Finding the pressure that gives CsI (CsCl type) the band gap we want

So, for CsI (CsCl type): which pressure brings its band gap to 4.494 eV, to within 0.020 eV? We'll work it out with r2SCAN, using GPAW. We can only run it at 0, 2, 4 and 8 GPa, so those are the settings to pick from.

First try: 8 GPa, which gives 3.996 eV. Here the first run already used the outermost setting and landed too low. With only one side left to try, we take 2 GPa, and the result is 4.459 eV. The last step went the right way but not far enough, so we go further, to 0 GPa. That gives 4.507 eV. That's within the tolerance of the target, so we can stop here. To hit 4.494 eV exactly, interpolation between the runs suggests about 0.54 GPa.